Among 12 crystals that contain sulfur, we want one with a density of 2.2 g/cm³, give or take 0.1 g/cm³. The calculations use PBE in VASP and treat one candidate per run. Each candidate's mean atomic mass is known in advance. The values are:

| candidate | structure | mean atomic mass (u) |
|---|---|---|
| Ta2S3 | Pm-3m | 92 |
| Na3SF | P1 | 24 |
| Si5S | Pmma | 29 |
| Mg5ZnS6 | P-3m1 | 32 |
| Be2CdS2 | C2/m | 39 |
| MgPtS3 | Pmm2 | 63 |
| KS7 | Fm-3m | 33 |
| MoS2 | Cmmm | 53 |
| Ti2GaS3 | P-6m2 | 44 |
| NbSnS4 | P4/mmm | 57 |
| Mg2BeS5 | P4/mmm | 27 |
| ZnS | I-43m | 49 |

To choose the next candidate, the workflow relies on earlier results for crystals that contain sulfur: in these, a higher mean atomic mass mostly comes with a higher density.

1. The search begins with Si5S, whose density is 3.0 g/cm³.
2. That is too high, so the next candidate has a lower mean atomic mass: Na3SF, with 24 u. It gives 2.2 g/cm³.

That settles it after two runs: this crystal is the one we were looking for.